Which of the crystals that contain potassium has the wanted shear modulus

I looked for a crystal among 12 crystals that contain potassium whose shear modulus is 43.4 GPa, allowing 1.0 GPa either way, using SevenNet-l3i5 in SevenNet on one candidate at a time. From earlier calculations I already have the formation energy for every candidate, listed below.

| candidate | structure | formation energy (eV/atom) |
|---|---|---|
| CsKSn2Br6 | P4/mmm | -1.282 |
| KNaNb2O6 | R3m | -2.423 |
| KLi2AsO4 | I-42m | -1.820 |
| RbKFe4As4 | Cmmm | -0.328 |
| KPbF3 | cubic perovskite | -2.506 |
| RbKCa2F6 | Fm-3m | -3.496 |
| KPbCl3 | cubic perovskite | -1.467 |
| KPbBr3 | cubic perovskite | -1.293 |
| KMgF3 | cubic perovskite | -3.332 |
| RbKTa2O6 | C2/m | -2.642 |
| KHgCl3 | cubic perovskite | -1.136 |
| KLaSn2O6 | P4/mmm | -2.120 |

Among crystals that contain potassium, a higher formation energy has mostly gone with a lower shear modulus in earlier results, so I let that guide which candidate to try.

My first calculation is for CsKSn2Br6. The result is 7.5 GPa. To bring the value up I go to a lower formation energy: RbKTa2O6 at -2.642 eV/atom gives 26.5 GPa. The result is too low. Next is KMgF3, whose formation energy is lower at -3.332 eV/atom, and it gives 43.0 GPa. This is the crystal I was looking for.